Films with (10-10) faces that contain nickel: search by surface energy

This page follows a search among 10 films with (10-10) faces that contain nickel for a surface energy of 1.5 J/m², within 0.1 J/m². Each candidate gets its own PBE calculation in VASP 6.6.1.

We start from the mean nearest-neighbour distance of each candidate, which earlier calculations provide. These values appear in the table below.

| candidate | crystal structure | film | mean nearest-neighbour distance (Å) |
|---|---|---|---|
| NiAgSn2(10-10) | P-3m1 | 14.3 Å | 2.626 |
| TiAl3Ni2(10-10) | P-3m1 | 4.8 Å | 2.435 |
| NiAuSn2(10-10) | P-3m1 | 10.9 Å | 2.630 |
| ZnNiSn2(10-10) | P-3m1 | 3.7 Å | 2.561 |
| Ni(10-10) | hcp | 10.8 Å | 2.446 |
| Co2NiSi6(10-10) | P-3m1 | 6.6 Å | 2.292 |
| MgNiO2(10-10) | R-3m | 5.2 Å | 1.957 |
| MnNiTe2(10-10) | P-3m1 | 14.1 Å | 2.668 |
| NiRu(10-10) | R-3m | 5.3 Å | 2.502 |
| ZrAlNi(10-10) | P-62m | 11.9 Å | 2.557 |

Earlier results for films with (10-10) faces that contain nickel suggest a rule of thumb. If the mean nearest-neighbour distance is larger, the surface energy is mostly lower, and this steers the search.

Our first calculation, for NiAuSn2(10-10), yields 0.8 J/m².

This is too low, so we move to a crystal with a smaller mean nearest-neighbour distance: TiAl3Ni2(10-10), with 2.435 Å. It gives 1.4 J/m².

This crystal matches the target of 1.5 J/m², and the search ends.